Screening crystals that contain tantalum for a target elastic constant C44

The task is to find, among 15 crystals that contain tantalum, a crystal whose elastic constant C44 is 67.70 GPa within 6.00 GPa. We use r2SCAN in the unnamed code and calculate one candidate after the other. The table below lists the formation energy for each candidate, taken from earlier calculations.

```
candidate,formation energy (eV/atom)
TaNbMoC2 (R3m),-0.5276
Ta2NbSiC4 (P3m1),-0.0999
TaNb2Ru3 (P4/mmm),-0.2875
TaNb2CN2 (P-6m2),-1.0074
TiTaC2 (P4/mmm),-0.9606
ZrTaNb2N4 (P-6m2),-1.4208
TiTaW2 (P4mm),-0.0009
TaNb2 (cubic Laves),0.1053
TaMoC2 (P-6m2),-0.2608
TaN (P-62m),-1.3547
TaRuWMo (F-43m),-0.1167
TaAlPb2O6 (Fm-3m),-2.4306
TaWMoP3 (P3m1),-0.6988
TaCo2Rh (P4/mmm),-0.2377
TaNb2P3 (P-6m2),-1.0741
```

Earlier results for crystals that contain tantalum show that those with a higher formation energy mostly have a lower elastic constant C44. We use this to guide the choice.

1. The first candidate is TaWMoP3, and its elastic constant C44 comes out as 190.94 GPa.
2. The value is too high, so we choose TaNb2, which has a higher formation energy of 0.1053 eV/atom. The calculation gives 54.30 GPa.
3. A linear estimate gives a formation energy of about 0.0264 eV/atom for the target. The nearest remaining candidate is TiTaW2 (−0.0009 eV/atom), which gives 65.60 GPa.

That is close enough to the target of 67.70 GPa, so the search ends with this crystal after three runs.